The target is a Fermi velocity of 6.121 ×10⁵ m/s ± 0.090 ×10⁵ m/s for CoPtO2 (R-3m). The required strain along [0001] under uniaxial stress is found from PBEsol runs in VASP. The accessible settings are restricted to 0, +1, +2 and +3 %.

The first run, at 0 %, gives 6.354 ×10⁵ m/s.

An end setting was tried first, and its result exceeded the target. Settings on one side are left, so +2 % is run next, yielding 5.518 ×10⁵ m/s.

Linear estimation puts the target at about +0.6 %. The nearest setting available is +1 %, giving 5.885 ×10⁵ m/s.

Between the adjacent settings 0 % and +1 %, the result crosses the target of 6.121 ×10⁵ m/s without either falling within tolerance. 0 % is closest, with 6.354 ×10⁵ m/s. Linear interpolation gives about +0.5 %.